The task is set for MgZn2Ag (Heusler). At which pressure does its lattice parameter a come to 6.0804 Å, within 0.0100 Å? Calculations with PBEsol in Quantum ESPRESSO are used to answer this. Runs are possible only at 0, 4, 8 and 12 GPa.

A first run at 0 GPa gives 6.3068 Å.

The present value is too high. The side to search is set by a known relation: pressure usually shortens the lattice parameters. Accordingly 8 GPa is used. It yields 6.1436 Å.

The target is placed at about 11.1 GPa by a straight line through the last two runs. The run at 12 GPa, the nearest setting, gives 6.0812 Å.

The tolerance is met, so no further runs are needed.